The minimum direct gap of 12 crystals that contain indium is not yet known. One with 1.799 eV, within 0.050 eV, is wanted. They are calculated one at a time with PBE+D3 in CP2K. All calculations start from structures relaxed with PBE. The mean atomic mass of each candidate is already known:

```json
[
  {"candidate": "Al2Ga3InN6", "structure": "Cm", "mean atomic mass (u)": 38.5},
  {"candidate": "ZnIn2Se4", "structure": "I-42m", "mean atomic mass (u)": 87.3},
  {"candidate": "Al2InN3", "structure": "Cm", "mean atomic mass (u)": 35.1},
  {"candidate": "GaInS3", "structure": "Cm", "mean atomic mass (u)": 56.1},
  {"candidate": "In2Ge2O7", "structure": "Fd-3m", "mean atomic mass (u)": 44.3},
  {"candidate": "AlGaIn2O6", "structure": "P-6m2", "mean atomic mass (u)": 42.2},
  {"candidate": "Al2GaIn3N6", "structure": "Cm", "mean atomic mass (u)": 46.0},
  {"candidate": "AlGa3In2N6", "structure": "P3m1", "mean atomic mass (u)": 45.8},
  {"candidate": "GaInO3", "structure": "Cm", "mean atomic mass (u)": 46.5},
  {"candidate": "AlGaInN3", "structure": "P3m1", "mean atomic mass (u)": 42.3},
  {"candidate": "AlInO3", "structure": "Cc", "mean atomic mass (u)": 38.0},
  {"candidate": "NaInO2", "structure": "R-3m", "mean atomic mass (u)": 42.5}
]
```

Earlier results on crystals that contain indium give a trend. Where the mean atomic mass is higher, the minimum direct gap is mostly smaller. The choice of candidate follows it. Al2Ga3InN6 goes first and gives 1.618 eV. The result is below the target, so a crystal with a lower mean atomic mass comes next. This is Al2InN3, with 35.1 u. Its result is 1.826 eV. This crystal matches the target. The search ends after two runs.